The aim is to find, among 10 crystals that contain germanium, one with a band gap of 2.082 eV (tolerance 0.080 eV). Each candidate is calculated in turn with PBE+D3(BJ) in VASP 6.6.1. Each candidate already has a calculated volume per atom from earlier work. These are the values:

| candidate | volume per atom (Å³) |
|---|---|
| SiGePb2C4 (P3m1) | 14.77 |
| Ge3N4 (I-43d) | 11.64 |
| GeC (P6_3/mmc) | 17.60 |
| VGaGe2 (R3m) | 16.29 |
| GeCN2O (Cc) | 9.85 |
| Ge2TeSeS2 (P3m1) | 21.82 |
| Hf2SiGeTe8 (Cm) | 27.78 |
| SiGeCO2 (C222_1) | 11.41 |
| GeSn3Te8 (P2/m) | 29.50 |
| ZrGe2SnSe8 (Pmm2) | 23.97 |

The choice is guided by earlier results for crystals that contain germanium, where a larger volume per atom mostly came with a smaller band gap. SiGePb2C4 first: 0.298 eV. Since the value is too low, a smaller volume per atom is needed. GeCN2O, with 9.85 Å³, gives 3.829 eV. A linear estimate through the last two runs gives about 12.28 Å³ in volume per atom. The closest candidate not yet run is Ge3N4, at 11.64 Å³. It gives 1.566 eV. Linear estimate from the last two points: volume per atom about 11.23 Å³. Nearest candidate left: SiGeCO2 at 11.41 Å³. Result: 2.124 eV. That is close enough to 2.082 eV to be within the tolerance, so this crystal is the one sought.